The band gap of AlBN2 (P3m1) should come to 2.72 eV (tolerance 0.04 eV). The thickness of a film with (11-20) faces is varied, and each setting is calculated with PBEsol in Quantum ESPRESSO. The available settings are 4.3, 5.7, 7.1 and 8.6 Å, and no others can be run.

Run 1, at 7.1 Å, yields 2.45 eV. With the value below target, the next run goes to 8.6 Å to see the trend. It gives 2.70 eV. Target reached, and the search ends after two runs.